At which pressure does the lattice parameter c of TiSi2O6 (C222) come to 5.7619 Å, to within 0.0050 Å? This question is addressed through MACE-MPA-0 calculations carried out in MACE 0.3.16. Runs are possible at 0, 2, 4 and 6 GPa and at no other settings.

The initial run was made at 4 GPa and produced 5.7523 Å. It is established that pressure usually shortens the lattice parameters. Given that the value so far is too low, the next setting to examine is 2 GPa, and its result is 5.7771 Å. No setting was found. The settings 2 GPa and 4 GPa are neighbours, and their results enclose the target of 5.7619 Å, but each lies outside the tolerance. The result of 4 GPa, 5.7523 Å, is the closer one. By linear interpolation, the target corresponds to approximately 3.2 GPa.